Target elastic constant C33 within crystals that contain lutetium

This search goes through 10 crystals that contain lutetium looking for an elastic constant C33 of 229.27 GPa (tolerance 8.00 GPa). Each candidate is calculated on its own, using MACE-MPA-0+D3(BJ) in MACE. For a start, here is the mean nearest-neighbour distance of each candidate from earlier calculations.

| candidate | structure | mean nearest-neighbour distance (Å) |
|---|---|---|
| Lu2ScAlO6 | P-6m2 | 1.9970 |
| Lu2GaBiO6 | P-6m2 | 2.1008 |
| La2LuYO6 | P3m1 | 2.2980 |
| Lu2O3 | R-3c | 2.1685 |
| LuNbSi2O8 | I-4m2 | 1.7208 |
| LuYO3 | P3m1 | 2.2374 |
| LuScAl2O6 | R3 | 1.9254 |
| LaLuAl2O6 | P4/mmm | 1.9964 |
| LuGaO3 | R32 | 2.0540 |
| LuBiS2O | P4/nmm | 2.4447 |

Among crystals that contain lutetium, a larger mean nearest-neighbour distance mostly goes with a lower elastic constant C33 in earlier results. We use that to guide the choice. We started with LuBiS2O. Its elastic constant C33 comes out at 79.17 GPa. Below target. Next is Lu2O3, with a smaller mean nearest-neighbour distance (2.1685 Å). Result: 225.46 GPa. That settles it: this is the crystal we were looking for.